We look for the strain along [001] under uniaxial stress that brings the volume per atom of TiNbCo6 (P4/mmm) to 11.166 Å³. A deviation of 0.006 Å³ is allowed. The method is PBEsol, in VASP. The choice of setting is limited to -2, -1, 0, +1 and +2 %.

The first run is at +2 %. It gives 11.284 Å³. The current value is too high. Physics tells us that stretching a crystal usually gives it more volume. This points to 0 %, which gives 11.213 Å³. Draw a straight line through the last two results. It meets the target near -1.3 %. So the next run is at -1 %, which gives 11.180 Å³. The direction was right, but the step was too short. So we go on to -2 %. The result is 11.148 Å³. The results for -2 % and -1 % bracket 11.166 Å³. Both miss the tolerance. We report -1 % as the closest, with 11.180 Å³. A straight line through the two results gives about -1.4 % for the target.